The question is which of 8 films that contain fluorine has an ionisation energy of 10.7 eV, within 0.1 eV. I calculate the ionisation energy with PBE0@PBE in GPAW, one candidate at a time. The geometries are those relaxed with r2SCAN, a separate step with another method. From earlier calculations, the candidates have the following values of band gap.

```
candidate     crystal structure    film  band gap (eV)
Cs3AlF6(110)              Fm-3m   9.8 Å          7.581
BaClF(100)               P4/nmm  10.9 Å          6.781
SrBrF(100)               P4/nmm   4.2 Å          6.642
BaCdAsF(100)             P4/nmm   8.8 Å          2.185
BeF2(0001)               P3_121   8.7 Å         10.232
Cs2PtF6(110)              Fm-3m   6.3 Å          5.709
KHF2(100)                I4/mcm   5.6 Å          9.815
ZnF2(110)                rutile  10.2 Å          6.413
```

For films that contain fluorine, earlier results show the band gap and the ionisation energy mostly rising together. I use this to pick the next candidate.

For BaClF(100), the first candidate, the ionisation energy comes out at 7.4 eV.

The value is too low. Next is BeF2(0001), with a larger band gap of 10.232 eV, and it gives 12.0 eV.

Going by a straight line through the last two results, the target lies near a band gap of 9.257 eV. The closest remaining candidate is KHF2(100), at 9.815 eV, which gives 10.7 eV.

That is within the tolerance, so this is the crystal the search was for.